MnIn2O4 (spinel): setting the in-plane stress by varying the biaxial strain in the (001) plane

An in-plane stress of 2.5 GPa, within 0.3 GPa, is targeted for MnIn2O4 (spinel) by varying the biaxial strain in the (001) plane. All runs were made in Quantum ESPRESSO 7.5 with PBE. The available settings are limited to -1.5, -0.75, +0.75 and +1.5 %.

A first calculation was made at -1.5 %, giving -2.7 GPa. The value so far is too low. Since more stretching needs more tensile stress, the next run uses -0.75 %, which gives -1.3 GPa.

From a straight line through the two most recent results, the target should be met near +1.29 %. The run was made at +1.5 %, the nearest possible setting, giving 2.4 GPa. This falls within the tolerance, so the search is complete after three runs.

The runs are summarized in the following table, in chronological order.

```
strain (%)  in-plane stress (GPa)
-1.5                         -2.7
-0.75                        -1.3
1.5                           2.4
```